### Finding the biaxial strain in the (001) plane at which Ba2SnO4 (I4/mmm) reaches a target band gap

In this exercise, we look for the biaxial strain in the (001) plane at which Ba2SnO4 (I4/mmm) has a band gap of 4.307 eV, to within 0.010 eV. The calculations use HSE06 in the unnamed code. For the geometry, we used structures that had already been relaxed with r2SCAN. You can only run the calculation at the following settings: -1.6, -0.8, 0, +0.8 and +1.6 %.

Starting at 0 %, we obtain 4.371 eV. The value lies above the target, and one run alone does not show the direction. So we also calculate at +0.8 % and get 4.300 eV. That is close enough to the target of 4.307 eV, and we stop after two runs.